Finding the biaxial strain in the (0001) plane at which WTe2 (P6_3/mmc) reaches a given density

At which biaxial strain in the (0001) plane does the density of WTe2 (P6_3/mmc) come to 9.31 g/cm³, to within 0.02 g/cm³? We answer this question with rev-vdW-DF2 calculations in VASP. The admissible settings for a run are 0, +0.8, +1.6 and +2.4 %. No other values can be treated.

The first run, at 0 %, gives 9.54 g/cm³. As the value found so far is too high and stretching a crystal usually lowers its density, the search continues with +0.8 %. The result at this setting is 9.43 g/cm³. A linear estimate from the last two results places the target near +1.67 %. We therefore run at +1.6 %, the nearest setting available, and obtain 9.32 g/cm³. The result is within the tolerance, so the target of 9.31 g/cm³ is met and no further runs are needed.